Goal: a Young's modulus of 143.09 GPa, to within 10.00 GPa. The candidates are 13 crystals that contain titanium. PET-OMat-S calculations in UPET are run for one at a time. Each candidate has a known formation energy. These values come from earlier calculations and are listed below.

| candidate | formation energy (eV/atom) |
|---|---|
| Hf4TiNbN6 (P3m1) | −1.6630 |
| TiTa2Co8W (P3m1) | −0.1846 |
| HfTiN2 (P2/m) | −1.7840 |
| TiTaAl2 (I4/mmm) | −0.3270 |
| TiCo3C (Pm-3m) | −0.1921 |
| TiMoSi (P3m1) | −0.0480 |
| Hf2TiNb2C2N3 (Imm2) | −1.2053 |
| ZrTi7N8 (C2/m) | −1.7619 |
| Ti2FeSeS2 (C2) | −0.8935 |
| ZrTi3CrN5 (Cm) | −1.4692 |
| TiNb3N2 (Imm2) | −0.9367 |
| HfTiCuSb3 (Pmm2) | −0.3047 |
| TiNb3Al2Rh6 (P-3m1) | −0.5896 |

Among crystals that contain titanium, a higher formation energy mostly goes with a lower Young's modulus. Earlier results show this. We use it to pick the next candidate. We start with Hf4TiNbN6. The result is 348.85 GPa. Too high. We move to a higher formation energy and pick TiNb3Al2Rh6 (−0.5896 eV/atom). The result is 49.35 GPa. Linear estimate: formation energy near −0.9256 eV/atom. Of the remaining crystals, TiNb3N2 is closest (−0.9367 eV/atom). The calculation gives 169.10 GPa. Draw a straight line through the last two results. It reaches the target near a formation energy of −0.8613 eV/atom. The closest remaining candidate is Ti2FeSeS2 (−0.8935 eV/atom), which gives 121.76 GPa. After four runs, no match has turned up. The guiding rule, together with these results, places the wanted formation energy between −0.9367 eV/atom and −0.8935 eV/atom. No candidate left to try lies inside that window. Of all the crystals computed, Ti2FeSeS2 came nearest, with 121.76 GPa.